Here is how I searched 11 crystals that contain vanadium for an elastic constant C11 of 186.78 GPa, to within 20.00 GPa. Each candidate was calculated separately with PET-MAD-S 1.6 in UPET 0.3.1. From earlier calculations, the formation energy of each candidate is already known:

<table>
<tr><th>candidate</th><th>structure</th><th>formation energy (eV/atom)</th></tr>
<tr><td>Ta2VN3</td><td>P-6m2</td><td>−1.34</td></tr>
<tr><td>VRuGe</td><td>P-6m2</td><td>−0.23</td></tr>
<tr><td>VZn2Al</td><td>P4/mmm</td><td>−0.19</td></tr>
<tr><td>V2Al</td><td>I4/mmm</td><td>−0.20</td></tr>
<tr><td>V2Ga</td><td>I4/mmm</td><td>−0.23</td></tr>
<tr><td>Ta3VC4</td><td>Pm-3m</td><td>−0.68</td></tr>
<tr><td>HfNb2VN4</td><td>P-6m2</td><td>−1.42</td></tr>
<tr><td>ZrV5CN5</td><td>P3m1</td><td>−1.13</td></tr>
<tr><td>V2SiAs2S2</td><td>P-6m2</td><td>−0.17</td></tr>
<tr><td>VSbC2</td><td>P6_3mc</td><td>0.70</td></tr>
<tr><td>NbVC2</td><td>P4/mmm</td><td>−0.57</td></tr>
</table>

From what we already know about crystals that contain vanadium, a lower elastic constant C11 usually comes with a higher formation energy. That guided the next pick.

The first crystal I calculated was V2SiAs2S2, which gave 147.26 GPa.

Too low. Next I took VRuGe, whose formation energy is lower (−0.23 eV/atom), and got 341.85 GPa.

That was too high. I tried VZn2Al next, with a formation energy of −0.19 eV/atom, which is higher, and found 190.94 GPa.

So this one fits, and I did not need to look further.